We are looking among 9 crystals that contain selenium for one with a density of 4.946 g/cm³, to within 0.050 g/cm³. Each candidate is calculated separately with MACE-MPA-0 in MACE.

The candidates and their known mean atomic mass are listed in the table below.

| candidate | structure | mean atomic mass (u) |
|---|---|---|
| Cd2SeS | P-4m2 | 83.96 |
| Mg2SeSO2 | R3m | 31.94 |
| MgCdSe2 | P-3m1 | 73.66 |
| TlNi2Se2 | I4/mmm | 95.94 |
| Cd3Se2S | R3 | 87.87 |
| CdPbSe2 | P3m1 | 119.39 |
| ScAl2InSe6 | R3 | 68.76 |
| La2TiFeSe6 | Fm-3m | 85.54 |
| MgPbSeS | P4/mmm | 85.63 |

To pick candidates we lean on earlier results for crystals that contain selenium: those with a higher mean atomic mass mostly have a higher density.

We begin with La2TiFeSe6 and obtain 6.183 g/cm³.

To bring the value down we choose a lower mean atomic mass: ScAl2InSe6 has 68.76 u and gives 4.946 g/cm³.

That meets the target of 4.946 g/cm³ within the tolerance, and the search stops here.